# Locating a target band gap among crystals that contain sodium

Which of 11 crystals that contain sodium has a band gap of 0.94 eV, within 0.20 eV, was determined by calculating the band gap of the candidates one by one with WC in SIESTA. The crystal structures had been relaxed beforehand with r2SCAN. Values of the mean atomic mass, available for all candidates beforehand, are collected below.

| candidate | structure | mean atomic mass (u) |
|---|---|---|
| Na2TaNbO6 | Pmm2 | 41.6 |
| NaLaZr2O6 | Imm2 | 44.0 |
| NaNbN2 | R-3m | 36.0 |
| Na3SbTe4 | Cmmm | 87.6 |
| Na3AlF6 | Fm-3m | 21.0 |
| Na3GaF6 | Fm-3m | 25.3 |
| NaCoO2 | R-3m | 28.5 |
| Na3ScF6 | Fm-3m | 22.8 |
| Na5LiC6 | Imm2 | 16.2 |
| Na3InF6 | Fm-3m | 29.8 |
| NaAuC2N2 | R-3 | 45.3 |

The choice of the next candidate was based on earlier results for crystals that contain sodium, according to which a higher mean atomic mass is mostly accompanied by a smaller band gap.

For Na5LiC6, the first candidate, the band gap was calculated as 3.44 eV.

The result lay above the target. Accordingly, a candidate with a higher mean atomic mass was selected, namely NaNbN2 (36.0 u), which gave 0.99 eV.

Agreement within the tolerance was thereby obtained, and the search among the crystals was ended after two runs.